Screening crystals that contain germanium for a target band gap

Aim: a crystal among 10 crystals that contain germanium with a band gap of 1.6 eV, within 0.1 eV. Method: HSE06 in VASP, one candidate at a time.

Known values of the volume per atom, from earlier calculations, for each candidate:

```
candidate            structure  volume per atom (Å³)
SiGe5N8                     Pm                 11.92
Zn2GeO4                   Cmmm                 10.47
ZnCu2GeS4                I-42m                 18.80
ZnCu2GeS4                 Aem2                 18.90
GeSnO3        cubic perovskite                 12.83
ZnCu2GeS4                   P1                 18.87
TaGe               zinc blende                 24.57
CdCu2GeS4                   P1                 20.13
ZnCu2GeSe2S2                C2                 20.39
Si2GeO6                     C2                 13.37
```

In earlier results for crystals that contain germanium, the ones with a larger volume per atom have mostly shown a smaller band gap. This guides which candidate I try next.

The first candidate is SiGe5N8, which gives 4.2 eV. Too high. The next candidate has a larger volume per atom: ZnCu2GeS4 (I-42m) (18.80 Å³). The result is 1.8 eV. Linear estimate from the last two results: the target at a volume per atom near 19.37 Å³. The closest remaining candidate is ZnCu2GeS4 (Aem2), with 18.90 Å³, and it yields 1.8 eV. Since the result exceeds the target, I choose CdCu2GeS4, with a larger volume per atom of 20.13 Å³. It yields 1.6 eV. CdCu2GeS4 meets the target of 1.6 eV with 1.6 eV. The search took four runs.